**Candidate search by basal-plane product of resistivity and mean free path across crystals of two elements**

Question: which of 11 crystals of two elements has a basal-plane product of resistivity and mean free path of 9.52 ×10⁻¹⁶ Ω m², within 2.00 ×10⁻¹⁶ Ω m²? The basal-plane product of resistivity and mean free path is calculated for one candidate at a time with PBE+rVV10L in VASP.

For each candidate, the volume per atom is already known from earlier calculations:

```
candidate,structure,volume per atom (Å³)
NbP,WC type,15.90
TaAl3,I4/mmm,15.86
TiAl,P4/mmm,16.11
NbC,WC type,11.55
TaB2,P6/mmm,9.20
MoB2,P6/mmm,8.78
NbN,WC type,10.86
NbAl3,I4/mmm,15.91
AlNi,CsCl type,12.01
NbB2,P6/mmm,9.23
AlCu,P4/mmm,13.46
```

Within crystals of two elements, the volume per atom and the basal-plane product of resistivity and mean free path have tended to rise together: those with a larger volume per atom mostly have a larger basal-plane product of resistivity and mean free path. This informs the choice.

Run 1: NbB2, with 6.10 ×10⁻¹⁶ Ω m². The value is below target. A larger volume per atom should help, so NbC (volume per atom 11.55 Å³) was run next and gives 6.60 ×10⁻¹⁶ Ω m². With the result too low, the search moves to AlNi, whose volume per atom is 12.01 Å³, a larger value. It yields 7.39 ×10⁻¹⁶ Ω m². On a linear estimate, the target corresponds to a volume per atom of about 13.25 Å³. Running AlCu, the closest remaining candidate at 13.46 Å³, gives 9.01 ×10⁻¹⁶ Ω m². The crystal meets the requirement, so no further candidates are checked. Total: four runs.